The aim is to find the pressure at which TiWO5 (I4mm) has a volume per atom of 17.27 Å³ within 0.20 Å³, using PBEsol calculations in SIESTA. Runs are available only at 0, 5, 10 and 20 GPa.

We begin at 5 GPa and obtain 16.61 Å³.

Because pressure lowers the volume per atom, a value that is too low calls for a move toward 0 GPa. That run gives 17.24 Å³. This is within the tolerance, and the search ends.